Search among 14 crystals of space group Cmmm for a formation energy of -1.00 eV/atom (tolerance 0.10 eV/atom). Each candidate run separately, MACE-MPA-0 in MACE. Earlier calculations give the following mean nearest-neighbour distance for the candidates.

```
candidate	mean nearest-neighbour distance (Å)
HfTiS4	2.445
Sr3NbRu2O9	2.156
SiGeSn2O8	1.880
Fe9PtSn2	2.644
Sr3ZnO4	2.391
CoNi4Si5	2.412
MnPt5	2.750
Zr4CN	2.286
Al8Ni6CuAg	2.512
Y2ScTaO7	2.105
NbTeO	2.315
HfTiSe4	2.568
CoW7	2.708
Nb2Te5	2.714
```

Guide for the search: in earlier results for crystals of space group Cmmm, formation energy mostly rises with mean nearest-neighbour distance, a larger mean nearest-neighbour distance going with a higher formation energy.

Run 1, Sr3ZnO4: formation energy -2.38 eV/atom.

Below target, so larger mean nearest-neighbour distance next: Nb2Te5, mean nearest-neighbour distance 2.714 Å, gives -0.10 eV/atom.

Linear estimate: mean nearest-neighbour distance about 2.587 Å. Closest remaining candidate HfTiSe4 (2.568 Å): -1.07 eV/atom.

Accepted as the crystal looked for. Total: three runs.